The mean nearest-neighbour distance of SrTiO3 (cubic perovskite) should come to 2.1306 Å, within 0.0006 Å. I searched for the strain along [001] under uniaxial stress that does this, using LAK in VASP 6.6.1. We can only run it at -1.5, -1, -0.5 and 0 %.

The first run, at 0 %, gave 2.1347 Å. The value so far is too high. We know that stretching a crystal usually moves its atoms apart. So I tried -1 % next. It gives 2.1266 Å. From the last two runs, a linear estimate gives roughly -0.51 %. So I ran -0.5 %, the nearest setting. That gave 2.1306 Å. This lies within the tolerance of the target. The search took three runs.

All runs are in the table below, first to last.

```
strain (%)	mean nearest-neighbour distance (Å)
0	2.1347
-1	2.1266
-0.5	2.1306
```